## Search among crystals of two elements for a given volume per atom

Search among 8 crystals of two elements for a volume per atom of 24.3 Å³, within 0.4 Å³. Each candidate is calculated separately with BLYP+D4, using the unnamed plane-wave code. Known in advance for every candidate: the mean atomic mass.

| candidate | structure | mean atomic mass (u) |
|---|---|---|
| NaBi | P4/mmm | 116 |
| CaSi2 | R-3m | 32 |
| Ta2O5 | I4/mmm | 63 |
| InPd | CsCl type | 111 |
| PbTe | rock salt | 167 |
| CuI | zinc blende | 95 |
| MgO | rock salt | 20 |
| CdS | zinc blende | 72 |

For crystals of two elements, earlier results indicate that the volume per atom is mostly larger where the mean atomic mass is higher. The choice of candidates follows this trend.

For CuI, the first candidate, the calculated volume per atom is 27.2 Å³. The last result is too high, so the next candidate has a lower mean atomic mass: CdS, with 72 u. It gives 25.5 Å³. Linear estimate: mean atomic mass about 56 u. Nearest remaining candidate: Ta2O5, 63 u. Result: 19.3 Å³. After three runs, the search stops here. The rule and the results so far place the mean atomic mass of the wanted crystal between 63 u and 72 u. No untried candidate has a mean atomic mass in that range. The closest value came from CdS, with 25.5 Å³.